# Exercise: adjusting the pressure to set the lattice parameter c of ScInN2 (R3m)

At what pressure does the lattice parameter c of ScInN2 (R3m) reach 16.731 Å, to within 0.020 Å? We answer this with calculations using r2SCAN+rVV10 in VASP. The runs are restricted to 0, 2.5, 5 and 10 GPa, and no other settings can be used.

We start at 0 GPa, which gives 16.944 Å. The value so far is too high. Since pressure usually shortens the lattice parameters, the next setting should be 5 GPa, which gives 16.742 Å. This result is close enough to the target, so no further runs are needed.